## Finding the thickness of a film with (10-10) faces that gives PdTe (NiAs type) a chosen mean nearest-neighbour distance

The aim is to find the thickness of a film with (10-10) faces at which the mean nearest-neighbour distance of PdTe (NiAs type) reaches 2.7992 Å, within 0.0020 Å. Calculations with rev-vdW-DF2 in CP2K answer this. The calculations are available only at the following settings: 3.6, 7.2, 10.8 and 14.4 Å.

A first calculation is made at 7.2 Å. It yields 2.7806 Å. Since the value is too low and one run gives no direction, the next run is at 10.8 Å. It yields 2.7999 Å. The target was 2.7992 Å, and this result lies within the tolerance. The search therefore ends.